The aim is to find the pressure at which BaHfO2F2 (R3m) has a mean nearest-neighbour distance of 2.173 Å (tolerance 0.001 Å). Calculations were run with PET-OMAD-S in UPET. The available settings are limited to 0, 1.5, 3 and 4.5 GPa.

Starting at 0 GPa, the value obtained is 2.186 Å. The current value is too high, and pressure usually brings the atoms closer together. The search therefore continued with 1.5 GPa, which produced 2.179 Å. From a linear estimate the target should lie at roughly 2.8 GPa. The run is made at 3 GPa, the closest available setting, and returns 2.173 Å. That lies close enough to 2.173 Å, and the search stops after three runs.